Which pressure gives TiSnN2 (R-3m) a lattice parameter a of 3.026 Å, allowing 0.004 Å? The answer comes from calculations with PET-OMAD-S, run in UPET 0.3.1. Runs can only be done at 0, 5, 10 and 15 GPa. Nothing in between is available.

Starting at 0 GPa, the calculation returns 3.083 Å.

So far the result is too high. It is known that pressure usually shortens the lattice parameters. This points to 5 GPa as the next setting, and it gives 3.053 Å.

From a linear estimate through the last two points, the target lies near 9.5 GPa. The closest available setting, 10 GPa, yields 3.027 Å.

The target of 3.026 Å is met within the tolerance, and the search finishes after three runs.